The question is which of 9 crystals of space group P2/c has a minimum direct gap of 5.4 eV, within 0.1 eV. It is answered by calculating the minimum direct gap of the candidates one by one, with HSE06 in the unnamed plane-wave code. For each candidate, the formation energy has been calculated before. The values are as follows.

<table>
<tr><th>candidate</th><th>formation energy (eV/atom)</th></tr>
<tr><td>NbBiO4</td><td>−2.1188</td></tr>
<tr><td>ZnMoO4</td><td>−1.7936</td></tr>
<tr><td>MgWS4</td><td>−0.6467</td></tr>
<tr><td>ScTaO4</td><td>−3.3493</td></tr>
<tr><td>NbInO4</td><td>−2.3291</td></tr>
<tr><td>NbGaO4</td><td>−2.4140</td></tr>
<tr><td>MgWO4</td><td>−2.4531</td></tr>
<tr><td>TaGaO4</td><td>−2.5326</td></tr>
<tr><td>NbTlO4</td><td>−1.8725</td></tr>
</table>

For crystals of space group P2/c, the formation energy and the minimum direct gap have mostly moved in opposite directions in earlier results: a higher formation energy went with a smaller minimum direct gap. The next candidate is chosen on this basis.

The first candidate is NbBiO4, for which a minimum direct gap of 3.3 eV is obtained. A lower formation energy should bring the value up, so ScTaO4 is chosen, with −3.3493 eV/atom. Its result is 5.8 eV. A higher formation energy should bring the value down, so TaGaO4 is chosen, with −2.5326 eV/atom. Its result is 5.4 eV. Since the result is close enough to the target, 5.4 eV, this crystal is taken as the answer.